This search looks for the biaxial strain in the (0001) plane that gives WSeS (P6_3mc) a mean nearest-neighbour distance of 2.4588 Å ± 0.0010 Å. The runs are made with optB88-vdW in VASP. The available settings are limited to -2, -1, 0, +1 and +2 %.

The first run is at 0 % and gives 2.4717 Å. So far the value is too high. It is known that stretching a crystal usually moves its atoms apart. This points to -1 % as the next setting. The result is 2.4653 Å. A linear estimate from the last two runs puts the target at about -2.0 %. The closest setting on offer is -2 %. It gives 2.4593 Å. This lies within the tolerance. The search ends after three runs.